For Ba2CaMoO6 (Fm-3m), we search for the biaxial strain in the (001) plane that gives a density of 5.45 g/cm³ within 0.02 g/cm³. The runs use PET-OMat-S in UPET 0.3.1. Calculations are available only at -3, -1.5, 0, +1.5 and +3 %.

Run one uses −1.5 % and gives 5.64 g/cm³. The current result is too high. It is known that stretching a crystal usually lowers its density. The search therefore moves to +1.5 %, which gives 5.41 g/cm³.

The target lies between the results at −1.5 % and +1.5 %. The next run, at 0 %, gives 5.53 g/cm³. Between the neighbouring settings 0 % and +1.5 %, the result passes through the target of 5.45 g/cm³. Neither setting is within the tolerance. The nearest result is 5.41 g/cm³ at +1.5 %. By linear interpolation, the target would be reached at about +1.0 %.